The task is to find the share of Se replaced by Te that brings the lattice parameter c of HfSe2 (CdI2 type) to 6.233 Å within 0.020 Å. To this end, calculations were performed with PBE+D3(BJ) in VASP 6.6.1. Only the settings 0, 25, 50, 75 and 100 % are open to calculation in the present work.

The initial run was made at 100 % and produced 6.560 Å. The first run used the setting at one end of the range, and its value came out too high. That leaves only the settings on one side, so 50 % is tried next. It gives 6.375 Å. A straight line through the last two runs reaches the target at about 12 %. The nearest available setting is 0 %, which gave 6.081 Å. On a straight-line estimate through the last two results, the target lies at about 26 %. The next run was therefore made at 25 %, the nearest possible setting, and gave 6.247 Å. This lies within the tolerance of the target, and the search is concluded after four runs.